The task is to find, among 13 crystals of four elements, one whose volume per atom is 21.728 Å³ within 0.600 Å³. Candidates are calculated one by one with PET-OMat-S, using UPET 0.3.1. Already available for all candidates is the mean atomic mass, listed in the following table.

```
candidate    structure  mean atomic mass (u)
Hf2Nb4B3C2          C2                    71
AlGa5SbAs5        P3m1                    73
AlIn2As2N         Imm2                    70
ZrNi2PdSi4          Pm                    53
K4SrSe2I2       P4/mmm                    73
FeNiPdPt           R3m                   104
Li2IrReO6          R-3                    49
FeAgSeO            R3m                    65
SrAgSF          P4/nmm                    62
HfMnNi2O6           R3                    45
AlIn3As3N         P3m1                    76
Fe8Co4NiPd3       Pmm2                    66
Mn3Co3AsP2         P-6                    53
```

Previous results for crystals of four elements indicate that a higher mean atomic mass mostly comes with a larger volume per atom. Candidates are chosen with this in mind. The search starts with Li2IrReO6. Its volume per atom is 10.180 Å³. The result lies below the target. The next candidate therefore has a higher mean atomic mass, namely Fe8Co4NiPd3 at 66 u, and gives 12.345 Å³. Since the value falls short of the target, the search moves to AlIn3As3N, whose mean atomic mass of 76 u is higher. Its result is 24.446 Å³. This is too high, so a crystal with a lower mean atomic mass comes next: AlGa5SbAs5, with 73 u. It gives 24.768 Å³. The result for AlGa5SbAs5 moved away from the target, against the rule of thumb, so the mean atomic mass is evidently not all that counts. The search therefore continues. Since the value exceeds the target, the search moves to AlIn2As2N, whose mean atomic mass of 70 u is lower. Its result is 21.896 Å³. That matches the target of 21.728 Å³ within the tolerance, so this is the crystal that was looked for.